# Mn2CoNiP2 (Pmn2_1): mean nearest-neighbour distance controlled by biaxial strain in the (001) plane

Calculations with MACE-MPA-0, carried out in MACE, are used to find the biaxial strain in the (001) plane that brings the mean nearest-neighbour distance of Mn2CoNiP2 (Pmn2_1) to 2.2485 Å, within 0.0005 Å. Calculations are available only at the following settings: 0, +1.5, +3 and +4.5 %.

A first calculation at 0 % returns 2.2469 Å.

So far the result is too low, and stretching a crystal usually moves its atoms apart. The search therefore moves to +1.5 %, which gives 2.2485 Å.

With that, the result lies within the tolerance, and the search stops after two runs.